Suppose we need the band gap of SiGeN2O (Cc) to be 5.884 eV, to within 0.010 eV. At which pressure does that happen? Calculations with PBE0 in VASP can tell us. Before these calculations, the crystal structures had been relaxed with PBE. For this question, the allowed settings are 0, 2, 4 and 6 GPa. A run at any other setting is not possible.

The first calculation, at 6 GPa, gives 6.117 eV. At this point the search has one direction open: the first run used an end setting and its value was too high. So 4 GPa is next, and it gives 6.056 eV. A straight line through the last two runs reaches the target at about -1.6 GPa. The nearest available setting is 0 GPa, which gives 5.890 eV. This result is close enough to the target of 5.884 eV, and the search stops here after three runs.